Which of 10 crystals that contain silicon has a minimum direct gap of 2.282 eV within 0.100 eV? To answer this, the minimum direct gap was calculated candidate by candidate using PBEsol in GPAW. The calculations used crystal structures that had been relaxed with LDA. The mean atomic mass of each candidate, known beforehand, is listed below.

```
candidate  structure  mean atomic mass (u)
SnSiO4          Cmmm                  35.1
ZrSiGe2O8       C2/m                  32.7
SiO2          rutile                  20.0
CaMgSi2O6       C2/c                  21.7
SiSe2O6       P2_1/c                  31.3
Si2GeO6         C222                  25.0
SnSiO4         P-6m2                  35.1
Si2N2O        Cmc2_1                  20.0
HfSi3O8          R3m                  32.6
SiO2          P6_222                  20.0
```

Among crystals that contain silicon, a higher mean atomic mass has mostly gone with a smaller minimum direct gap in earlier results, and the selection was made accordingly.

1. For Si2GeO6, the first candidate, the calculated minimum direct gap is 4.830 eV.
2. To lower the result, a candidate with a higher mean atomic mass was selected: SnSiO4 (Cmmm), with 35.1 u. It gives 2.363 eV.

This crystal meets the criterion, and the search stops here.